The aim is to find the biaxial strain in the (001) plane at which the effective hole mass of YSc2In2N5 (Cm) reaches 0.51 mₑ, within 0.01 mₑ. This is determined by a series of r2SCAN+rVV10 calculations in VASP 6.6.1. Structural relaxation was carried out beforehand with a different method, PBEsol. Calculations are available only at the following settings: -1, 0, +1 and +2 %.

A first calculation is made at 0 % and returns 0.56 mₑ. This is above the target, and a single run does not show in which direction to move. A second run is therefore made at +1 %, giving 0.73 mₑ. This step went in the wrong direction, so the search turns to -1 %, on the opposite side. The result is 0.51 mₑ. With this result inside the tolerance, the search is complete after three runs.